Which of 11 crystals of space group R3m has an effective hole mass of 0.708 mₑ, within 0.020 mₑ? The effective hole mass is calculated for one candidate at a time with PBE in CP2K. The calculations start from structures that were relaxed earlier with PBEsol. The table below lists the band gap of each candidate, taken from earlier calculations.

```
candidate   band gap (eV)
AlGa4N5              2.04
HfSi4C5              1.14
AlGa4P5              1.61
Cd5SeS4              0.79
Ti2Pt2SiGe           0.96
Y2Sc2InN5            0.59
AlGa4As5             0.63
Al2B3N5              2.70
Al8SbAs3P4           0.85
Al4InAs3P2           0.84
Ga4In3P7             0.78
```

Among crystals of space group R3m, a larger band gap has mostly gone with a larger effective hole mass in earlier results. This trend guides the choice of candidates.

For the first candidate, Y2Sc2InN5, the calculation gives 0.421 mₑ. The last result falls short of the target, so HfSi4C5 is calculated next, with a larger band gap of 1.14 eV. It gives 0.785 mₑ. By a straight line through the two latest results, the target lies near a band gap of 1.02 eV. So next is Ti2Pt2SiGe, at 0.96 eV: 0.704 mₑ. With this result inside the tolerance, the crystal is identified, and the workflow stops after three runs.